# Choosing from crystals of three elements by formation energy

Among 11 crystals of three elements, the aim is one with a formation energy of -0.67 eV/atom, within 0.09 eV/atom. Candidates are calculated one after another with PBE+U in VASP.

Below is the mean atomic mass of each candidate, which is already known.

| candidate | structure | mean atomic mass (u) |
|---|---|---|
| SrMn4O6 | P-4m2 | 36.67 |
| GdNi5Pb | P6_3/mmc | 93.99 |
| Eu2Os12As7 | P-6 | 148.15 |
| Mn3PdO7 | P2_1/m | 34.84 |
| Eu3CrC3 | P6_3/m | 77.70 |
| Cr3Cd2O8 | P-1 | 39.14 |
| V4TlO10 | C2/m | 37.88 |
| MgV2O4 | I4_1/a | 27.17 |
| Rb2Mn4O9 | P4_2/m | 35.65 |
| Fe4Sb2O9 | Cc | 40.73 |
| GdCrB4 | Pbam | 42.08 |

Among crystals of three elements, a higher mean atomic mass has mostly gone with a higher formation energy in earlier results. That guided the choice here. Rb2Mn4O9 comes first. The calculation gives -1.64 eV/atom. The result is below the target, so I took Eu3CrC3, with a higher mean atomic mass of 77.70 u. It gives 0.31 eV/atom. A linear estimate through the last two results puts the mean atomic mass at about 56.57 u. The nearest remaining crystal, GdCrB4 at 42.08 u, gives -0.61 eV/atom. This is the crystal I was looking for, so the search ends here.